## Identifying a crystal with a specified volume per atom among crystals that contain holmium

Calculations with PBE in VASP were used to find which of 9 crystals that contain holmium has a volume per atom of 13.83 Å³, within 0.30 Å³. We calculated one candidate at a time.

The table below gives the known mean atomic mass for each candidate.

| candidate | mean atomic mass (u) |
|---|---|
| HoGaCo (Pnma) | 97.86 |
| Ho3NiGe2 (Pnma) | 116.46 |
| Pr3HoAlFe (F-43m) | 111.75 |
| La2SmHo2Co15 (P4/mmm) | 82.10 |
| HoCo2Ge (Pnma) | 88.86 |
| HoNi4S7 (Pmmn) | 52.01 |
| Ho2MnGe3 (P6/mmm) | 100.45 |
| HoAl6Fe6 (Immm) | 50.91 |
| Ho3Mn11C4 (Cmmm) | 63.73 |

In earlier results for crystals that contain holmium, crystals whose mean atomic mass is higher mostly have a larger volume per atom. We rely on this trend when selecting candidates.

For the first candidate, Pr3HoAlFe, the volume per atom came out as 26.43 Å³. Since the value was above the target, we chose a crystal with a lower mean atomic mass. The choice was HoAl6Fe6, at 50.91 u, which gave 14.03 Å³. It is therefore the crystal that was looked for. The search required two runs.